The task is to find the shear strain between [001] and [100] at which BN (Fmm2) has a maximum zone-centre phonon frequency without LO shift of 1391.7 cm⁻¹, to within 2.0 cm⁻¹. The maximum zone-centre phonon frequency without LO shift is calculated with LDA in VASP. Keep in mind that the crystal can be computed at 0, +2.25, +4.5 and +6.75 % only.

Starting at 0 %, we obtain 1379.5 cm⁻¹. Next comes +4.5 %, which gives 1403.5 cm⁻¹. It is chosen because the first run, made at the extreme setting, gave a value that was too low, so only settings on the opposite side are left to try. A linear estimate based on the last two runs gives about +2.3 %. Running at the nearest setting, +2.25 %, yields 1391.8 cm⁻¹. Since this value lies within the tolerance, no further run is needed.